The question is which pressure brings the lattice parameter c of InAlN2 (R3m) to 16.4682 Å within 0.0090 Å. I calculate this with PET-OMat-S in UPET. I can give results for 0, 1.5, 3 and 6 GPa only, since these are the settings at which runs are possible.

At 0 GPa, the first result is 16.5569 Å. So far the result is too high, and pressure usually shortens the lattice parameters. I therefore tried 1.5 GPa next and got 16.5110 Å. From a straight line through the last two points, the target should lie at about 2.9 GPa. The closest setting I can use is 3 GPa, and it gives 16.4674 Å. It meets the target of 16.4682 Å within the tolerance, so I made no further runs.